To find the share of Sb replaced by Bi that brings the lattice parameter a of Ge2Sb2Te5 (Cm) to 13.91 Å (within 0.01 Å), I ran a series of PBE calculations in CP2K 2026.2. The only settings I can do runs at are 0, 25, 50, 75 and 100 %.

At 50 % the first calculation gives 13.87 Å.
This is below the target, but one run isn't enough to know where to go, so the second run was at 75 %, giving 13.91 Å.
Since this is within the tolerance, I ended the search here.